The question is at which biaxial strain in the (001) plane the mean nearest-neighbour distance of NiBi2 (C2/m) reaches 2.683 Å, within 0.002 Å. I answered it with PBE calculations in VASP 6.6.1. We can only run the calculations at -2.4, -1.6, -0.8 and 0 %.

The first run, at 0 %, gives 2.715 Å. The value so far is too high. Since stretching a crystal usually moves its atoms apart, the next run was -0.8 %, which gave 2.704 Å. From a straight line through the last two points, the target falls at about -2.33 %. At -2.4 %, the nearest setting, the result is 2.683 Å. That is close enough to 2.683 Å, so no further runs are needed.